A crystal with a chosen formation energy among crystals that contain rhenium

We search 12 crystals that contain rhenium for a formation energy of -0.96 eV/atom, within 0.03 eV/atom, calculating one candidate at a time with PBE+D3(BJ) in VASP. Each candidate's mean atomic mass is already available, as listed here.

| candidate | structure | mean atomic mass (u) |
|---|---|---|
| Re2SeS3 | P-3m1 | 91.3 |
| ReWSe4 | P-6m2 | 114.3 |
| ReWSe4 | P2_1/m | 114.3 |
| Re2Mo2SeS7 | P3m1 | 72.3 |
| Re2W3Se5S5 | Cm | 98.6 |
| Re2Mo2Te5S3 | Pm | 108.2 |
| ReW3S8 | P-6m2 | 82.9 |
| Ta2ReWS8 | Pmm2 | 82.4 |
| Re4Te3Se2S3 | Cm | 115.1 |
| Re2WMoTe8 | Pm | 139.4 |
| Ti2ReWS8 | P-6m2 | 60.2 |
| ReSnS4 | P2_1/m | 72.2 |

Within crystals that contain rhenium, earlier results link a higher mean atomic mass to a higher formation energy in most cases. This points the search to the next candidate. Starting with Re2SeS3, we obtain a formation energy of -0.31 eV/atom. To lower the result, we choose Ti2ReWS8, whose mean atomic mass of 60.2 u is lower. The calculation gives -0.97 eV/atom. This crystal is therefore the one sought, and the search ends after two runs.